## Screening crystals of three elements for a wanted mean nearest-neighbour distance

Goal: among 12 crystals of three elements, find one with a mean nearest-neighbour distance of 2.591 Å (tolerance 0.030 Å). Each candidate is calculated separately in VASP at the PBEsol level.

Listed below is the mean atomic mass of every candidate, known in advance.

```
candidate  structure  mean atomic mass (u)
Hf4NbN5       I4/mmm                  87.7
PdRuMo2       P4/mmm                  99.8
Nb3GeN          Cmcm                  73.1
Zr3HfS8        P-4m2                  59.1
WMoB4          P-6m2                  53.8
Y2BiAs        P4/mmm                 115.4
AlInO3            Cm                  38.0
Zr2Ta3C5      I4/mmm                  78.5
YbPdPt4         Cmmm                 176.6
Ni2CuO3         C2/m                  38.2
LiAlC       P6_3/mmc                  15.3
Al4Sb3P         Amm2                  63.0
```

Choice of candidate uses a trend from earlier results: among crystals of three elements, those with a higher mean atomic mass mostly have a larger mean nearest-neighbour distance.

First candidate: LiAlC, with a mean nearest-neighbour distance of 2.179 Å. The result lies below the target. The next candidate therefore has a higher mean atomic mass: Al4Sb3P, at 63.0 u, which gives 2.528 Å. Linear estimate: target at a mean atomic mass near 71.6 u. Of the remaining candidates, Nb3GeN at 73.1 u comes closest. Result: 2.251 Å. The rule of thumb fails for Nb3GeN: its result lies further off. The mean atomic mass is only a rough guide. To bring the value up, Y2BiAs is chosen (mean atomic mass 115.4 u, higher). Result: 3.004 Å. The last two results, joined by a straight line, point to a mean atomic mass of about 92.2 u. Taking Hf4NbN5, at 87.7 u, gives 2.213 Å. On a linear estimate, the required mean atomic mass is about 100.9 u. The nearest remaining crystal, PdRuMo2 with 99.8 u, gives 2.589 Å. This crystal fits the target, and the search ends after six runs.